Of 11 crystals that contain platinum, the one whose formation energy equals -0.72 eV/atom to within 0.03 eV/atom is to be identified. Calculations are done singly, with SevenNet-0+D3(BJ) using SevenNet.

The following table gives the known mean atomic mass of each candidate.

```
candidate	structure	mean atomic mass (u)
PtSn2SeS5	Cm	75
PtSnSe2S2	C2/m	89
Cs2PtI6	Fm-3m	136
CsRbPtI6	F-43m	131
HfPtS4	P2/m	84
PtS2	CdI2 type	86
LaGd3Pt4Bi4	P-43m	186
Rb2PtI6	Fm-3m	125
ZrPtSe4	P2/m	100
HfPtSnSe6	P3m1	107
PtSn2S6	C2/m	69
```

In earlier work on crystals that contain platinum, crystals with a higher mean atomic mass have mostly shown a lower formation energy. The next candidate is chosen with this in mind.

Starting with Cs2PtI6, the result was -1.15 eV/atom. As the value is too low, the search moved to a lower mean atomic mass, choosing PtS2 (86 u). The calculation gave -0.46 eV/atom. Drawing a straight line through the previous two results pointed to a mean atomic mass of about 105 u. Among those left, HfPtSnSe6 (107 u) was closest. Its result was -0.72 eV/atom. This identifies the crystal in question, and no further candidates were examined.